Adjusting the biaxial strain in the (0001) plane to reach a required density of CoNi2TeO6 (R3)

At which biaxial strain in the (0001) plane does the density of CoNi2TeO6 (R3) come to 6.209 g/cm³, within 0.020 g/cm³? This was determined from PET-OMat-S calculations in UPET 0.3.1. It should be kept in mind that calculations are possible at -1.5, 0, +1.5 and +3 % and at no other settings.

The initial run was done at 0 % and yields 6.117 g/cm³. The value so far is too low. Since stretching a crystal usually lowers its density, the next run uses -1.5 %, which gives 6.218 g/cm³. That lies within the tolerance, and no further runs were needed.